# Search among films that contain silicon for a target ionisation energy

This section describes a search among 14 films that contain silicon for an ionisation energy of 4.59 eV, with a tolerance of 0.10 eV. Calculations are performed with r2SCAN+rVV10 in VASP, one candidate at a time. Prior to these calculations, all structures were relaxed with r2SCAN. Earlier calculations provide the band gap for each candidate. These values are collected below.

\begin{tabular}{lrrr}
\hline
candidate & crystal structure & film & band gap (eV) \\
\hline
SiGe2(100) & Imma & 7.9 Å, H-capped & 1.4 \\
ZrSiO4(110) & I4\_1/amd & 9.4 Å & 4.7 \\
MgSiAs2(110) & I-42d & 10.5 Å & 1.2 \\
SnSiO4(010) & P2\_12\_12 & 9.8 Å & 2.5 \\
MgSiN2(11-20) & R-3m & 7.1 Å & 1.7 \\
Si5Sn(010) & Imm2 & 5.9 Å, H-capped & 1.3 \\
SiC(100) & Pmma & 9.0 Å & 0.3 \\
SiSn(11-20) & wurtzite & 6.3 Å, H-capped & 2.2 \\
SiO2(0001) & P3\_221 & 5.5 Å & 4.2 \\
MgSiO3(001) & C2/c & 9.8 Å & 3.7 \\
SiGeSn(11-20) & P3m1 & 4.2 Å, H-capped & 2.2 \\
Si2GeSnC2(010) & Cm & 6.9 Å & 0.4 \\
ZnSiN2(11-20) & P3m1 & 9.1 Å & 1.4 \\
SiGe3(100) & C2/m & 19.5 Å, H-capped & 0.9 \\
\hline
\end{tabular}

For films that contain silicon, it is known from earlier results that a larger band gap is mostly accompanied by a higher ionisation energy. This trend is used to select the next candidate.

1. The search starts with Si5Sn(010), which gives 4.47 eV.
2. The last result falls short of the target. A candidate with a larger band gap is therefore calculated: SiGe2(100) (1.4 eV), which yields 4.64 eV.

The target is thereby met within the tolerance, and this crystal is taken as the one looked for.